A crystal with a chosen volume per atom among crystals of two elements

Which of 12 crystals of two elements has a volume per atom of 21.955 Å³, within 0.600 Å³? The volume per atom is calculated for one candidate at a time with rev-vdW-DF2 in VASP 6.6.1. Below, the mean atomic mass is listed for each candidate. These values are already known.

```json
[
  {"candidate": "HgSe", "structure": "Cmcm", "mean atomic mass (u)": 139.78},
  {"candidate": "GeS", "structure": "Cmcm", "mean atomic mass (u)": 52.34},
  {"candidate": "RhTe2", "structure": "CdI2 type", "mean atomic mass (u)": 119.37},
  {"candidate": "SnO2", "structure": "rutile", "mean atomic mass (u)": 50.24},
  {"candidate": "TiC", "structure": "rock salt", "mean atomic mass (u)": 29.94},
  {"candidate": "GeO", "structure": "P4/nmm", "mean atomic mass (u)": 44.31},
  {"candidate": "YRh", "structure": "CsCl type", "mean atomic mass (u)": 95.91},
  {"candidate": "Y2Se3", "structure": "Pnma", "mean atomic mass (u)": 82.95},
  {"candidate": "HfO2", "structure": "I4/m", "mean atomic mass (u)": 70.16},
  {"candidate": "MoSe3", "structure": "Pnma", "mean atomic mass (u)": 83.22},
  {"candidate": "NiO", "structure": "I4/mmm", "mean atomic mass (u)": 37.35},
  {"candidate": "ZnI2", "structure": "CdI2 type", "mean atomic mass (u)": 106.39}
]
```

Among crystals of two elements, a higher mean atomic mass has mostly gone with a larger volume per atom in earlier results, and the search uses this.

We begin with TiC. Its volume per atom comes out as 10.069 Å³.

This is too low, so a crystal with a higher mean atomic mass is next: Y2Se3, with 82.95 u. It gives 24.220 Å³.

The last two results, joined by a straight line, reach the target at a mean atomic mass of about 74.47 u. Next comes HfO2, the closest left at 70.16 u, which gives 14.154 Å³.

No crystal meeting the condition was found in three runs. Taken together with the guiding rule, the results narrow the wanted mean atomic mass to the interval between 70.16 u and 82.95 u. The untried candidates all lie outside it, so the search ends. The closest value obtained was 24.220 Å³, for Y2Se3.